Search over biaxial strain in the (0001) plane for a target density in Ti8C5 (R-3m)

The question here is at which biaxial strain in the (0001) plane the density of Ti8C5 (R-3m) reaches 4.72 g/cm³, within 0.01 g/cm³. We answer it with calculations using PBE in GPAW 26.7.0. Calculations are available only at the following settings: -3.6, -2.4, -1.2 and 0 %.

A first calculation at 0 % yields 4.55 g/cm³. At this point the result is too low. It is known that stretching a crystal usually lowers its density. The search therefore continues with −2.4 %, and the value becomes 4.72 g/cm³. That is close enough to the target of 4.72 g/cm³, and the search ends after two runs.